# Search of films with (100) faces that contain phosphorus for a wanted minimum direct gap

To find a crystal among 10 films with (100) faces that contain phosphorus with a minimum direct gap of 0.868 eV (within 0.040 eV), I calculated candidates one at a time using PBEsol in VASP 6.6.1.

The table below lists the mean nearest-neighbour distance of each candidate, as known from earlier calculations.

| candidate | crystal structure | film | mean nearest-neighbour distance (Å) |
|---|---|---|---|
| Ga5As4P(100) | Imm2 | 6.0 Å | 2.40 |
| In2PBr(100) | Pmn2_1 | 4.1 Å | 2.63 |
| Al3Sb2P(100) | Imm2 | 8.4 Å | 2.45 |
| NaZnP(100) | P4/nmm | 8.0 Å | 2.56 |
| Ga2PN(100) | Pmn2_1 | 5.2 Å | 2.00 |
| Ga2InAs2P(100) | I-4m2 | 4.0 Å | 2.39 |
| AlGa2As2P(100) | I-4m2 | 7.9 Å | 2.39 |
| Al5As4P(100) | I-4 | 13.4 Å | 2.42 |
| Al4InAs2P3(100) | Imm2 | 4.0 Å | 2.34 |
| Ga2AsP(100) | P-4m2 | 9.8 Å | 2.37 |

Among films with (100) faces that contain phosphorus, a larger mean nearest-neighbour distance mostly goes with a smaller minimum direct gap, at least in earlier results. That is a useful guide here.

The first candidate is Ga2AsP(100), and its minimum direct gap comes out as 1.296 eV. With the last result too high, NaZnP(100) follows (mean nearest-neighbour distance 2.56 Å, which is larger), and it gives 0.692 eV. The last two results, joined by a straight line, reach the target at a mean nearest-neighbour distance of about 2.50 Å. So next is Al3Sb2P(100), with 2.45 Å, giving 1.071 eV. So the search ends without a match. Going by the results so far and the rule that guided the search, the crystal we want should have a mean nearest-neighbour distance between 2.45 Å and 2.56 Å, but none of the untried candidates lies in that window. The closest I got was NaZnP(100), at 0.692 eV.